## Tuning the lattice parameter a of AlN (zinc blende) through the share of Al replaced by Sc

The aim of this part of the work was to locate the share of Al replaced by Sc for which the lattice parameter a of AlN (zinc blende) equals 4.80 Å within a tolerance of 0.02 Å. The calculations were carried out with r2SCAN in the unnamed code. Since runs are possible only at 0, 25, 50, 75 and 100 %, the answer is restricted to these values.

At 50 %, the initial run gives 4.62 Å. As this falls short of the target and the direction of the dependence was not yet known, we made a second run at 75 % and obtained 4.75 Å.

The direction of the last step was correct, but its size was insufficient. A run further along, at 100 %, gives 4.87 Å. The search ended without a suitable setting. The results for the neighbouring settings 75 % and 100 % bracket the target of 4.80 Å, but neither lies within the tolerance. The closer of the two is 75 %, at 4.75 Å, and linear interpolation between them places the target at about 85 %.

A complete record of the runs discussed above is given in the table that follows, in the order of their execution.

| share replaced (%) | a (Å) |
|---|---|
| 50 | 4.62 |
| 75 | 4.75 |
| 100 | 4.87 |